At which biaxial strain in the (100) plane does Sr2TiRuO6 (I4/m) have a mean nearest-neighbour distance of 2.1255 Å, within 0.0007 Å? Calculations with PBE in GPAW provide the answer. The calculations can only be run at the following settings: -0.5, 0, +0.5 and +1 %.

We start at 0 % and obtain 2.1208 Å. Our current result is too low. We know from physics that stretching a crystal usually moves its atoms apart. This points to +0.5 % as the next setting, and the calculation gives 2.1239 Å. We continue in the same direction to +1 %, since the last step did not go far enough, and obtain 2.1274 Å. At this point the target of 2.1255 Å is bracketed by the neighbouring settings +0.5 % and +1 %, yet both results still miss the tolerance. The closest result belongs to +0.5 %, namely 2.1239 Å. If we join the two results by a straight line, it crosses the target at about +0.73 %.